We look for the pressure that brings the elastic constant C11 of SiC (wurtzite) to 523.94 GPa, to within 2.00 GPa, calculating with PBEsol in VASP 6.6.1. Calculations were possible only at 0, 2, 4 and 6 GPa.

At 0 GPa, the first calculation gives 503.53 GPa. Our first run used the outermost setting there is, and the value it gave is too low. That leaves just one side to explore, so we move on to 4 GPa, which yields 524.14 GPa. Since the result now agrees with the target within the tolerance, no further runs are needed.